Finding the biaxial strain in the (001) plane that gives HfGeO4 (Cmmm) a chosen minimum direct gap

For HfGeO4 (Cmmm), what biaxial strain in the (001) plane gives a minimum direct gap of 1.77 eV within 0.01 eV? Calculations with PBE, done in FLEUR, will tell us. The structures themselves come from an earlier relaxation with LDA, not from the method used for the properties. Runs were not possible at arbitrary settings. We could use -3, -1.5, 0, +1.5 and +3 % and no others.

The first run, at 0 %, gives 1.83 eV. The value is above the target. With only one point we cannot yet say in which direction to move, so we try +3 % next and get 1.72 eV. Drawing a straight line through the last two results, we expect the target near +1.6 %. We take the closest setting we can, +1.5 %, and get 1.77 eV. This meets the target within the tolerance, and the search stops here. All together, three runs were made.